**Locating a crystal with a specified change in volume per atom among point defects in crystals that contain aluminium**

The aim is to find, among 12 point defects in crystals that contain aluminium, one with a change in volume per atom of 2.8 % within 0.1 %. Candidates are calculated one by one using PW91 in SIESTA 5.4.2. The candidates and their distance to the site's neighbours, as found in earlier calculations, are as follows.

| candidate | crystal structure | defect | mean distance to neighbours (Å) |
|---|---|---|---|
| AlBP2 | P-4m2 | Si-doped, cell of 32 atoms | 2.094 |
| LiAl | Fd-3m | 3.12% Zn | 2.678 |
| GaAlP2 | Pmn2_1 | 12.5% Cd, +1.5% biaxial strain in the (001) plane | 2.534 |
| Al4Ni3 | R-3m | 8.33% Au | 2.706 |
| AlGaSbAs | R3m | Se-doped, +2% biaxial strain in the (0001) plane, cell of 28 atoms | 2.682 |
| Al2CuIr | Pmmm | 25% Si, −3% biaxial strain in the (100) plane | 2.783 |
| AlIn5Sb6 | Cm | 10% Cd | 2.833 |
| LiAlH4 | Cmm2 | 6.25% O, +0.75% biaxial strain in the (110) plane | 1.764 |
| Li2AlAg | F-43m | Pb-doped, cell of 32 atoms | 2.876 |
| AlIn2As3 | P3m1 | Sn-doped, cell of 24 atoms | 2.761 |
| AlGaO3 | R3c | 12.5% Si | 1.850 |
| AlIr | CsCl type | 12.5% Ge | 2.631 |

In earlier results for point defects in crystals that contain aluminium, crystals whose distance to the site's neighbours is larger mostly have a change in volume per atom that is larger as well. This trend steers the search.

First, AlGaO3 with 12.5% Si is calculated, giving 0.8 %.

The last result is short of the target, so the search moves to Si-doped AlBP2, which has a larger distance to the site's neighbours (2.094 Å). It returns 0.2 %.

Against the rule of thumb, Si-doped AlBP2 takes the value further from the target. Clearly the distance to the site's neighbours is not all that matters, and the search goes on. As the value falls short of the target, a crystal with a larger distance to the site's neighbours is chosen next. This is GaAlP2 with 12.5% Cd, at 2.534 Å, and the result is 0.8 %.

As the value falls short of the target, a crystal with a larger distance to the site's neighbours is chosen next. This is Pb-doped Li2AlAg, at 2.876 Å, and the result is 2.8 %.

This is the crystal the search was looking for, so it ends here.